Among 13 crystals of four elements, we look for one with a band gap of 4.6 eV, within 0.1 eV, calculating the band gap with HSE06 in VASP 6.6.1 for one candidate at a time. Before the calculations reported here, each structure was relaxed with r2SCAN.

For guidance we list the known mean atomic mass of each candidate:

```
candidate           mean atomic mass (u)
LiTi2AlO6 (Pmm2)                    22.6
TiPbSO2 (P4/mmm)                    63.8
Pb4TeSe2S (P4/mmm)                 143.3
Cd8Te3Se4S (P3m1)                  101.9
In2BAsP2 (P3m1)                     62.9
KScHf2O6 (P4/mmm)                   53.7
InBPN (P3m1)                        42.7
TiZnCu2Se4 (I-42m)                  69.5
Sc2AlGa3N6 (P2/m)                   34.2
Sc3Al2InN6 (Amm2)                   32.3
Ga6Sb2AsP3 (P3m1)                   69.1
Ti2SnPbO6 (P4/mmm)                  51.8
Mg2ZnCdO4 (Pm)                      36.3
```

Earlier work on crystals of four elements shows that their mean atomic mass and band gap mostly move in opposite directions: a higher mean atomic mass tends to mean a smaller band gap. This informs our choice.

The first candidate is Sc3Al2InN6, with a band gap of 2.5 eV. Since the value is too low, the next candidate should have a lower mean atomic mass. We chose LiTi2AlO6, with 22.6 u, and found 4.6 eV. That result lies within the tolerance, which makes this crystal the one sought. The search took two runs in total.